# Matching the density to a target across crystals that contain nickel

The goal is a density of 5.8 g/cm³, to within 0.3 g/cm³, among 10 crystals that contain nickel. Candidates are calculated one after another with MACE-MPA-0 in MACE. The candidates and their known mean atomic mass:

```
candidate  structure  mean atomic mass (u)
Ni3IrSi8        R-3m                    49
Ni5Si3          Cmmm                    47
NiPt7           P2/m                   178
Ni3O4          Fd-3m                    34
CrNi4           I4/m                    57
Co2NiCu2         R3m                    61
La2NiSnO6     P2_1/c                    55
NiIrGe          Amm2                   108
CoNi2Pt         P2/m                    93
SmFeNiSn2      I-4m2                   100
```

Earlier results for crystals that contain nickel show that those with a higher mean atomic mass mostly have a higher density. This guides the choice of candidates.

We start with La2NiSnO6 and obtain 6.9 g/cm³. The value exceeds the target, so the next candidate has a lower mean atomic mass. Ni5Si3, at 47 u, gives 7.1 g/cm³. The result for Ni5Si3 moved away from the target, against the rule of thumb, so the mean atomic mass is not all that matters. Since that is too high, Ni3O4, with a lower mean atomic mass of 34 u, is next. Result: 5.7 g/cm³. It meets the target 5.8 g/cm³, and the search ends with this crystal.